**Target mean nearest-neighbour distance of YPtSb (half-Heusler) reached through the biaxial strain in the (001) plane**

The aim is a mean nearest-neighbour distance of 2.8617 Å for YPtSb (half-Heusler), within 0.0020 Å. The biaxial strain in the (001) plane required is searched for with r2SCAN+SOC in the unnamed plane-wave code. No settings other than -2, -1, 0, +1 and +2 % were considered in the runs.

Starting at 0 %, a value of 2.8489 Å is obtained. So far the value is too low. +1 % is tried next, since stretching a crystal usually moves its atoms apart. It gives 2.8606 Å. The target of 2.8617 Å is met within the tolerance, and the search is stopped.